# Selecting from crystals of space group P4/nmm by maximum atomic spin moment

We are given 11 crystals of space group P4/nmm. We look for one whose maximum atomic spin moment equals 3.915 μB to within 0.060 μB. Each candidate is calculated separately with r2SCAN in VASP 6.6.1.

Earlier calculations give the volume per atom of each candidate. The table below lists these values.

```
candidate	volume per atom (Å³)
FeMo	13.8
CdCoO2	11.5
MnPbSbF	22.0
CaFeSbF	18.7
CaMnSbF	20.1
Ca2FeClO3	14.4
BaMnSbF	24.7
CoPdGe	13.6
AlInFe2Co4	12.2
KMnBi	31.4
SrMnSbF	22.2
```

For crystals of space group P4/nmm, earlier results link the volume per atom to the maximum atomic spin moment. A larger volume per atom mostly comes with a larger maximum atomic spin moment. The search follows this trend.

1. The first candidate is KMnBi. Its maximum atomic spin moment comes out as 4.274 μB.
2. We are above the target. We therefore move to a smaller volume per atom. The candidate BaMnSbF has 24.7 Å³ and gives 4.155 μB.
3. This is too high. So we choose a crystal with a smaller volume per atom: MnPbSbF, with 22.0 Å³. It gives 4.081 μB.
4. We draw a straight line through the last two results. It reaches the target near a volume per atom of 15.9 Å³. The closest candidate left is Ca2FeClO3 (14.4 Å³), which gives 3.944 μB.

This lies within the tolerance. The search therefore stops at this crystal.